# Worked example: finding the strain along [110] under uniaxial stress at which PbS (rock salt) reaches a chosen band gap

The task: find the strain along [110] under uniaxial stress at which PbS (rock salt) has a band gap of 1.07 eV, give or take 0.02 eV. Each trial is a GLLB-SC calculation run in GPAW. All crystal structures were first relaxed with PBE, and the calculations were then done on those structures. The available settings are limited to 0, +1.5, +3 and +4.5 %.

Our first try is at 0 %, and it comes out at 1.25 eV.

We began at one end of the range and got a value above the target. The search can only continue in one direction now. Trying +3 % gives 1.02 eV.

Now the target is bracketed by 0 % and +3 %. We pick +1.5 %, between the two, and get 1.14 eV.

Here the search runs out of settings. Between the neighbours +1.5 % and +3 % the result passes through 1.07 eV, but neither lands within the tolerance. We report +3 % as the closest, with 1.02 eV, and note that a straight line between the two results meets the target at about +2.4 %.